Using VASP 6.6.1 with PBEsol, we looked for the strain along [100] under uniaxial stress at which Al2GaN3 (Immm) attains a minimum direct gap of 2.846 eV, accepting results within 0.007 eV. Runs are available at -0.8, 0, +0.8 and +1.6 % and at no other settings.

Beginning at 0 %, we find 2.803 eV.
Since the result is too low and one run alone does not show the direction, a second run followed at +1.6 %. It yields 2.701 eV.
The linear estimate based on the last two runs is about -0.67 %. Running at -0.8 %, the nearest setting on offer, gives 2.841 eV.
That result lies within the tolerance, and no further runs were needed. The search took three runs in total.

All of the runs described above are summarised in the following table, in chronological order.

| strain (%) | minimum direct gap (eV) |
|---|---|
| 0 | 2.803 |
| 1.6 | 2.701 |
| -0.8 | 2.841 |